**Finding the biaxial strain in the (001) plane that gives Ga3AsP2O12 (C2) a chosen strain normal to the plane**

We want to find the biaxial strain in the (001) plane at which Ga3AsP2O12 (C2) has a strain normal to the plane of 0.8 %, give or take 0.1 %. To get there we run r2SCAN calculations in VASP 6.6.1. Keep in mind that runs are possible only at -1.6, -0.8, +0.8 and +1.6 %, and at no other setting.

First we try -0.8 %. The result is 0.4 %. The result is too low. It helps to recall that a crystal that is stretched in a plane usually gets thinner across it. Following that, we try -1.6 %, which gives 0.8 %. This result is close enough to the target of 0.8 %, which ends the search.